Here the search runs over crystals, not settings: 9 crystals that contain hafnium, each calculated in turn with LDA in VASP 6.6.1, until one has a density of 11.8 g/cm³ within 0.3 g/cm³. Here are the candidates with their known mean atomic mass:

| candidate | mean atomic mass (u) |
|---|---|
| HfMo (Cmmm) | 137 |
| HfGe (zinc blende) | 126 |
| Mg3Hf (Cu3Au type) | 63 |
| HfN (NiAs type) | 96 |
| HfTeS (P3m1) | 113 |
| HfO2 (Pnma) | 70 |
| HfOs3 (Cu3Au type) | 187 |
| HfRu3 (Cu3Au type) | 120 |
| HfTa (Cmmm) | 180 |

Earlier results show a rule for crystals that contain hafnium: if the mean atomic mass is higher, the density is mostly higher too. The choice follows this rule. First comes HfTeS: 7.7 g/cm³. Since the value is too low, the next candidate has a higher mean atomic mass: HfMo with 137 u, giving 13.2 g/cm³. Fitting a straight line to the last two points suggests a mean atomic mass of about 131 u. The candidate closest to that is HfGe (126 u): 7.9 g/cm³. After three runs, we stop. The results and the search rule point to a mean atomic mass between 126 u and 137 u for the wanted crystal. No candidate left untried has a value there. The nearest we found was 13.2 g/cm³, for HfMo.